To find an ionisation energy of 4.895 eV within 0.040 eV among 15 films that contain tellurium, we calculated the candidates one at a time with PBE in CP2K. All geometries were relaxed with PBEsol first, and the values here were calculated on those. Earlier calculations have already provided the band gap for all candidates. They are:

```
candidate,crystal structure,film,band gap (eV)
Zn2Te3O8(001),C2/c,5.8 Å,3.3
ZnTe(10-10),wurtzite,11.1 Å,1.7
MnCdTeSe(11-20),R3m,6.5 Å,0.3
ScGe2SbTe5(010),Cm,8.9 Å,0.3
GaAgTe2(110),I-42d,4.4 Å,1.8
Pb5TeSe2S2(11-20),R-3m,4.3 Å,1.5
AgBiTeO(100),P4/nmm,4.1 Å,0.5
GeSnTe2(010),Cm,4.3 Å,0.5
Na3PTeS3(001),–,"14 Å, Te at the surface",1.7
Zn2TeS(11-20),P3m1,8.1 Å,2.0
ReMoTe2S2(110),Imm2,10.0 Å,0.2
Zn2TeSe(100),Pmn2_1,8.3 Å,2.2
Pb2TeSe(110),Pmc2_1,6.3 Å,1.0
Hg5Te2Se2S(11-20),R3m,8.8 Å,0.8
Sc2GeTe2Se2(100),Imm2,14.0 Å,0.3
```

Earlier results for films that contain tellurium show that those with a larger band gap mostly have a higher ionisation energy. This helps decide which candidate to try next.

The first candidate is Zn2TeS(11-20), with an ionisation energy of 5.438 eV.

That is too high, so next comes a crystal with a smaller band gap: Pb2TeSe(110), at 1.0 eV. It gives 4.487 eV.

The last two results, joined by a straight line, point to a band gap near 1.4 eV. Of the remaining crystals, Pb5TeSe2S2(11-20) fits best (1.5 eV). Its result is 4.713 eV.

A straight line through the last two results puts the target at a band gap of about 1.9 eV. Of the crystals left, GaAgTe2(110) comes nearest (1.8 eV) and gives 5.231 eV.

Since that is too high, we pick ZnTe(10-10), whose band gap is smaller at 1.7 eV. Its result is 4.891 eV.

That fits, so the search stops with this crystal.